**Search for the biaxial strain in the (0001) plane that yields a specified mean nearest-neighbour distance in HfSiC2 (R3m)**

Calculations with PBEsol, performed in ABINIT, are used to find the biaxial strain in the (0001) plane that brings the mean nearest-neighbour distance of HfSiC2 (R3m) to 1.961 Å within 0.001 Å. Only the settings -0.5, 0, +0.5 and +1 % could be sampled in the runs.

A first run at 0 % gives 1.963 Å.

It is known that stretching a crystal usually moves its atoms apart. With the value so far too high, −0.5 % was therefore calculated next, giving 1.960 Å.

The result therefore agrees with the target of 1.961 Å within the tolerance, so no further runs were made. In total, two runs were required.